**Search for the pressure that gives BaMoO3 (cubic perovskite) the wanted volume per atom**

Calculations with PBE (GPAW) were used to establish which pressure brings the volume per atom of BaMoO3 (cubic perovskite) to 13.24 Å³, with a tolerance of 0.03 Å³. At 0, 2, 4 and 6 GPa, and at no other setting, runs could be performed.

Starting at 0 GPa, the calculation yields 13.45 Å³.

Given that pressure lowers the volume per atom, and that the value so far is too high, the next setting is 2 GPa. It gives 13.30 Å³.

Moving in the same direction but further, to 4 GPa, yields 13.16 Å³.

For the neighbouring settings 2 GPa and 4 GPa, the results lie on either side of 13.24 Å³, yet neither is close enough. The search therefore ends without a match. The nearest result, 13.30 Å³, belongs to 2 GPa, and a linear estimate puts the target at about 2.9 GPa.